The task is to find the biaxial strain in the (100) plane at which InB2N3 (Cmc2_1) has a mean nearest-neighbour distance of 1.6852 Å, to within 0.0020 Å. I use PBEsol in the unnamed code for the runs. The workflow only runs at a fixed set of settings, so I can choose among -1.5, -0.75, 0, +0.75 and +1.5 % and no other values.

The run at 0 % comes first and gives 1.6664 Å. At this point the result was too low. It is known that stretching a crystal usually moves its atoms apart, so the next run used +1.5 % and gave 1.6848 Å. The value is within the tolerance, which completes the search in two runs.